**Dependence of the volume per atom of La2SO2 (P-3m1) on the strain along [1-100] under uniaxial stress**

Calculations with LDA, performed in CP2K, are used to find the strain along [1-100] under uniaxial stress at which La2SO2 (P-3m1) has a volume per atom of 18.82 Å³, allowing a deviation of 0.01 Å³. Calculations are available only at the settings -3, -2, -1 and 0 %.

At 0 %, the first calculation yields 19.01 Å³. The value so far is too high. Since stretching a crystal usually gives it more volume, the next run used -2 %, which gave 18.88 Å³. The last two results, joined by a straight line, point to about -2.9 %. Since the nearest available setting is -3 %, the next run is made there. It gives 18.82 Å³. Since this value is within the tolerance of the target value, no further runs are needed.